### Target electron affinity in films with (11-20) faces that contain arsenic: candidate search

Search among 15 films with (11-20) faces that contain arsenic for an electron affinity of 3.891 eV, within 0.030 eV. Method: PBE in VASP, one candidate per run. The calculations use structures relaxed earlier with PBEsol.

For each candidate, the band gap is already available from earlier calculations. Values are listed below.

| candidate | crystal structure | film | band gap (eV) |
|---|---|---|---|
| Ga3AlAs4(11-20) | P3m1 | 10.0 Å | 1.264 |
| AlInSbAs(11-20) | P3m1 | 13.0 Å | 0.825 |
| Ga5Sb3As2(11-20) | R3m | 8.4 Å | 0.721 |
| In3As2P(11-20) | P3m1 | 8.5 Å | 1.019 |
| Ga5As4P(11-20) | R3m | 7.9 Å | 1.004 |
| Al2BAs3(11-20) | P3m1 | 5.7 Å | 0.160 |
| Al2BiAs(11-20) | P3m1 | 8.5 Å | 0.992 |
| Al2GaAs3(11-20) | P3m1 | 10.0 Å | 0.732 |
| Al2B3As5(11-20) | R3m | 7.2 Å | 0.590 |
| Al4GaSbAs4(11-20) | R3m | 8.2 Å | 0.882 |
| BeGeAs2(11-20) | P3m1 | 9.5 Å | 0.480 |
| Ga3Sb2As(11-20) | P3m1 | 8.5 Å | 0.675 |
| CaCdAsBr(11-20) | P-6m2 | 9.6 Å | 1.504 |
| AlInAs2(11-20) | R3m | 4.2 Å | 1.710 |
| Al2InAsP2(11-20) | P3m1 | 8.0 Å | 1.302 |

The choice relies on earlier results for films with (11-20) faces that contain arsenic: where the band gap is larger, the electron affinity is mostly smaller. Starting with Al2B3As5(11-20), the calculation gives 4.482 eV. A candidate with a larger band gap should bring the value down. The next one is Ga3AlAs4(11-20), whose band gap is 1.264 eV, and it gives 3.899 eV. This is the crystal that was sought. The search ends.